**Finding the biaxial strain in the (100) plane that gives NbGaSe4 (P2/m) a chosen mean nearest-neighbour distance**

Using PBE+D3(BJ) in GPAW, we look for the biaxial strain in the (100) plane that brings the mean nearest-neighbour distance of NbGaSe4 (P2/m) to 2.5678 Å, within 0.0006 Å. The answer has to come from a fixed set of settings, because runs are possible only at -0.8, 0, +0.8 and +1.6 %.

The first run, at 0 %, gives 2.5594 Å. The value so far is too low. Since stretching a crystal usually moves its atoms apart, we move to +0.8 %, which gives 2.5630 Å. A straight line through the last two runs reaches the target at about +1.87 %. The nearest available setting is +1.6 %, which gives 2.5675 Å. This is within the tolerance, so the search stops here.